Calculations with PBE, run in GPAW 26.7.0, are made one candidate at a time to find which of 10 films that contain titanium reaches a density of states near the Fermi level of 0.45 states/eV per atom, within 0.04 states/eV per atom. Below, the mean nearest-neighbour distance of each candidate is given as found in earlier calculations.

```
candidate	crystal structure	film	mean nearest-neighbour distance (Å)
TiS(11-20)	WC type	8.2 Å	2.431
Ti2ZnSi(110)	Pmmm	9.0 Å	2.651
Ti2PBr(11-20)	P-6m2	6.7 Å	2.468
Ti3Se4(0001)	P6_3/m	8.9 Å	2.501
Ti2NbN3(001)	I4/mmm	19.4 Å	2.105
TiVGe4(110)	F222	6.5 Å	2.529
Ti2Nb(111)	–	14 Å, Nb at the surface	2.876
TiGe2(010)	Fddd	13.0 Å	2.626
TiCu(11-20)	WC type	5.4 Å	2.494
TiVO4(100)	Cmmm	9.8 Å	1.873
```

Among films that contain titanium, a larger mean nearest-neighbour distance mostly goes with a higher density of states near the Fermi level, according to earlier results. The search uses this to choose the next candidate.

The first candidate is Ti2Nb(111), and its density of states near the Fermi level comes out as 1.68 states/eV per atom.

This is too high, so a crystal with a smaller mean nearest-neighbour distance is tried next: Ti2NbN3(001), whose mean nearest-neighbour distance is 2.105 Å. It gives 0.45 states/eV per atom.

This meets the target: Ti2NbN3(001) gives 0.45 states/eV per atom.